The aim is to find the strain along [001] under uniaxial stress at which SrAl4 (I4/mmm) has a volume per atom of 22.077 Å³, within 0.030 Å³. The volume per atom is calculated with PBE in VASP. Calculations are available only at -3, -1.5, 0, +1.5 and +3 %.

The first run, at 0 %, gives 22.363 Å³.

So far the value is too high. The next setting, −3 %, is chosen on the side indicated by the fact that stretching a crystal usually gives it more volume, and it gives 22.078 Å³.

With this result inside the tolerance, the search is complete after two runs.